# On the pressure required for a given lattice parameter c in Fe2Co3Au3 (Pmmm)

The question addressed here is what pressure gives Fe2Co3Au3 (Pmmm) a lattice parameter c of 7.5610 Å, allowing a deviation of 0.0100 Å. It is answered by calculations with PET-OMat-S in UPET 0.3.1. Results can be obtained at 0, 4, 8 and 16 GPa, but not at intermediate or further settings.

The first run, at 16 GPa, gives 7.3919 Å. The result up to this point is too low. Given that pressure usually shortens the lattice parameters, the setting 4 GPa is taken next, and it gives 7.5621 Å. The tolerance is satisfied with this run, which concludes the search after two runs.